Calculations with PET-MAD-S 1.6 in UPET are used to find the biaxial strain in the (10-10) plane for which GaN (wurtzite) attains a volume per atom of 11.860 Å³, to within 0.020 Å³. The settings considered here are restricted to 0, +1, +2 and +3 %.

At 0 %, a value of 11.371 Å³ is obtained. It is known that stretching a crystal usually gives it more volume. With the current value too low, the calculation was therefore repeated at +1 %, which yielded 11.534 Å³.

From a straight line through the two most recent results, the target is expected at about +3.0 %. The run is made at +3 %, the nearest available setting, and gives 11.857 Å³. The target is thus reached within the tolerance, and the search was completed after three runs.